Which of 10 crystals of space group I-4 has a band gap of 3.487 eV, within 0.100 eV? We calculate the band gap one candidate at a time with PBE in VASP 6.6.1.

Earlier calculations provide the following mean nearest-neighbour distances for the candidates.

| candidate | mean nearest-neighbour distance (Å) |
|---|---|
| CaLa4CdSe8 | 2.95 |
| ZrSi4GeN8 | 1.78 |
| MgHg4Te4Se | 2.78 |
| BaSrCuWO6 | 2.11 |
| GaCuBTe4 | 2.40 |
| Zr2HfTiO8 | 1.98 |
| LiSiBO4 | 1.58 |
| TaOsP2O8 | 1.69 |
| SrCaTiSnO6 | 2.10 |
| LaScNb2O8 | 1.96 |

Since earlier results for crystals of space group I-4 mostly pair a larger mean nearest-neighbour distance with a smaller band gap, we choose candidates accordingly.

MgHg4Te4Se comes first, and its band gap is 0.000 eV.

Since the value falls short, we try Zr2HfTiO8, whose mean nearest-neighbour distance is smaller at 1.98 Å. It gives 3.341 eV.

The last two results point, on a straight line, to a mean nearest-neighbour distance of about 1.95 Å. The nearest remaining crystal is LaScNb2O8, with 1.96 Å, giving 3.464 eV.

This is the crystal we were after, which completes the search.